Matching a wanted transverse speed of sound within crystals of space group C2/m that contain nitrogen

The aim here is to find, among 10 crystals of space group C2/m that contain nitrogen, one with a transverse speed of sound of 5.564 km/s to within 0.040 km/s. Each candidate gets its own PET-OMat-S calculation in UPET, one after the other. Below is the mean atomic mass for every candidate, known before the search starts.

```json
[
  {"candidate": "Ta6CN2", "mean atomic mass (u)": 125},
  {"candidate": "YSc2In2N5", "mean atomic mass (u)": 48},
  {"candidate": "Y6ScInN8", "mean atomic mass (u)": 50},
  {"candidate": "Ta3NbN4", "mean atomic mass (u)": 86},
  {"candidate": "Y6ScGaN8", "mean atomic mass (u)": 48},
  {"candidate": "YSc5N6", "mean atomic mass (u)": 33},
  {"candidate": "Nb5C2N3", "mean atomic mass (u)": 53},
  {"candidate": "Zr2Ti3N5", "mean atomic mass (u)": 40},
  {"candidate": "Y6ScAlN8", "mean atomic mass (u)": 45},
  {"candidate": "Y3Al4N7", "mean atomic mass (u)": 34}
]
```

Among crystals of space group C2/m that contain nitrogen, a higher mean atomic mass has mostly gone with a lower transverse speed of sound in earlier results, so that is our guide here.

1. The first candidate is Ta6CN2, and it gives 2.603 km/s.
2. Since we fell short, the next candidate is YSc5N6, whose mean atomic mass is lower at 33 u. It comes out at 5.571 km/s.

This crystal meets the target of 5.564 km/s, which completes the search.